### The volume per atom of Ni3Sn4 (C2/m) as a function of strain along [001] under uniaxial stress

This search seeks the strain along [001] under uniaxial stress for which Ni3Sn4 (C2/m) has a volume per atom of 17.44 Å³, with a tolerance of 0.01 Å³. Each run is a PBEsol calculation performed in VASP. Within this study, a crystal can be evaluated at -1.5, -1, -0.5 and 0 % only.

The first run, at 0 %, gives 17.47 Å³.

The result up to this point is too high. Given that stretching a crystal usually gives it more volume, the setting −1 % is examined next. It gives 17.41 Å³.

A linear estimate from the last two runs places the target near −0.50 %. The closest setting available is −0.5 %, which yields 17.44 Å³.

With this result inside the tolerance, the search is complete after three runs.